**ZnO (wurtzite): setting the mean nearest-neighbour distance by adjusting the biaxial strain in the (0001) plane**

You wanted to know what biaxial strain in the (0001) plane brings the mean nearest-neighbour distance of ZnO (wurtzite) to 1.9525 Å, give or take 0.0007 Å. I ran rigid-ion Morse calculations in LAMMPS to find out. I should mention that I'm limited to -2.25, -1.5, -0.75 and 0 %, and runs at any other setting aren't possible.

I started at 0 %, which gave 1.9616 Å. Because stretching a crystal usually moves its atoms apart, a value that is too high tells you which side of the range to search. I therefore went to −0.75 % and got 1.9569 Å.

Fitting a straight line to the last two runs points to about −1.45 %. The run at −1.5 %, as close to that as the settings allow, gave 1.9523 Å. That falls within the tolerance, so no further runs were needed.